I want to find the biaxial strain in the (001) plane at which V2WO6 (P4_2/mnm) has a volume per atom of 10.19 Å³, to within 0.02 Å³. The runs use HISS in the unnamed plane-wave code. The setup allows runs at -2.4, -1.6, -0.8 and 0 %, with no settings in between or beyond these.

The first run, at -1.6 %, gives 10.30 Å³. So far the result is too high. It is known that stretching a crystal usually gives it more volume. That points to -2.4 % as the next setting, and it gives 10.20 Å³. This meets the target of 10.19 Å³ within the tolerance, which ends the search.